**Selection from crystals of space group R3m that contain carbon for a given formation energy**

Which of 12 crystals of space group R3m that contain carbon has a formation energy of 0.44 eV/atom, within 0.05 eV/atom? Formation energy is calculated one candidate at a time with PBE in VASP 6.6.1.

Volume per atom for each candidate, from earlier calculations:

| candidate | volume per atom (Å³) |
|---|---|
| ZrSi6Ge3C4 | 14.85 |
| TaVSiC | 12.97 |
| TiTa3NbC5 | 11.04 |
| TaNbCN | 11.13 |
| In2TeC | 25.69 |
| Zr2Hf2C3N | 12.61 |
| TaWSiC | 13.69 |
| VWAsC | 12.91 |
| TiWGeC | 13.66 |
| HfTaCN | 11.54 |
| Nb2Si3C5 | 12.01 |
| Ta2NbMoC4 | 11.03 |

The choice is guided by earlier results for crystals of space group R3m that contain carbon: where the volume per atom is larger, the formation energy is mostly higher.

First candidate: TaWSiC, formation energy -0.14 eV/atom. That is too low, so the next candidate has a larger volume per atom: ZrSi6Ge3C4, with 14.85 Å³. It gives 0.09 eV/atom. The value lies below the target, and a candidate with a larger volume per atom is taken: In2TeC (25.69 Å³), which gives 0.47 eV/atom. Done: In2TeC gives 0.47 eV/atom, in three runs.